Finding the biaxial strain in the (0001) plane that gives Mg2AsCl (P3m1) a chosen minimum direct gap

Using HSE06@PBE in GPAW, we vary the biaxial strain in the (0001) plane for Mg2AsCl (P3m1) until its minimum direct gap comes to 1.80 eV, within 0.02 eV. The crystal structures were relaxed beforehand with PBEsol. Only the settings -2.4, -1.2, 0, +1.2 and +2.4 % are available for runs.

The search begins with a run at 0 %, which gives 2.01 eV. We are above the target and cannot yet tell which way to move, so we run at +1.2 %. The result is 2.08 eV. A linear estimate from the last two runs puts the target near -3.6 %. We run at -2.4 %, the closest setting available, and get 1.79 eV. This result is close enough to 1.80 eV, so we stop here.